## Screening crystals that contain aluminium for a target minimum direct gap

Which of these 12 crystals that contain aluminium has a minimum direct gap of 0.7 eV, within 0.1 eV? The minimum direct gap is calculated with WC in SIESTA, one candidate at a time.

Here is the volume per atom for each candidate, taken from earlier calculations.

| candidate | structure | volume per atom (Å³) |
|---|---|---|
| Al3InP4 | R3m | 21.903 |
| Lu2AlGaO6 | Cm | 11.682 |
| YAl2InO6 | Cm | 11.307 |
| Al3InP4 | Amm2 | 21.950 |
| Lu2ScAlO6 | R3 | 11.654 |
| AlHO2 | Pmn2_1 | 6.980 |
| Al7Sb2As2P3 | R3m | 23.844 |
| AlCuNF | P3m1 | 11.739 |
| LaScAl2O6 | P3m1 | 11.211 |
| Al3InAs4 | P-43m | 24.501 |
| GaAl3As4 | R3m | 23.270 |
| AlP | wurtzite | 20.772 |

For crystals that contain aluminium, earlier results point to a rule: a larger volume per atom usually means a smaller minimum direct gap. That guides the choice of candidates.

The first candidate is AlCuNF, with a minimum direct gap of 1.3 eV.

That is too high, so next comes a crystal with a larger volume per atom: AlP, at 20.772 Å³. It gives 2.3 eV.

Against the rule of thumb, AlP moved the result away from the target. The volume per atom clearly isn't the whole story, so the search goes on. Since that is too high, we pick Al7Sb2As2P3, whose volume per atom is larger at 23.844 Å³. Its result is 0.7 eV.

That matches the target of 0.7 eV, so the search ends here.